### Selecting a crystal from the crystals of four elements by its transverse speed of sound

Calculations with UPET at the PET-OMAD-S level were carried out candidate by candidate to find which of 9 crystals of four elements has a transverse speed of sound of 2.48 km/s within 0.10 km/s. For each candidate, the table below gives the mean nearest-neighbour distance obtained in earlier calculations.

| candidate | structure | mean nearest-neighbour distance (Å) |
|---|---|---|
| Zn2Hg2TeS3 | P3m1 | 2.4355 |
| MgHg3Se2S2 | P3m1 | 2.5540 |
| Al4Ga3As2P5 | R3m | 2.3777 |
| HfW2Mo3N6 | P-3m1 | 2.1655 |
| TaVWP3 | Cm | 2.4100 |
| AlGa2InSb4 | P-42m | 2.6792 |
| SiGe3Sn2N8 | R-3m | 1.9666 |
| Sc6In2CN | Fm-3m | 2.4099 |
| TiCuRuW | P4mm | 2.5814 |

Since earlier results for crystals of four elements show that a larger mean nearest-neighbour distance mostly goes with a lower transverse speed of sound, the candidates are chosen with this in mind.

1. A first calculation for Sc6In2CN gives 4.10 km/s.
2. As the result is too high, AlGa2InSb4 was taken next because of its larger mean nearest-neighbour distance, 2.6792 Å, and it gives 2.20 km/s.
3. A linear estimate from the last two results places the target near a mean nearest-neighbour distance of 2.6395 Å. The closest remaining candidate is TiCuRuW, with 2.5814 Å. It gives 2.54 km/s.

This matches the target of 2.48 km/s within the tolerance, so this crystal is the one in question.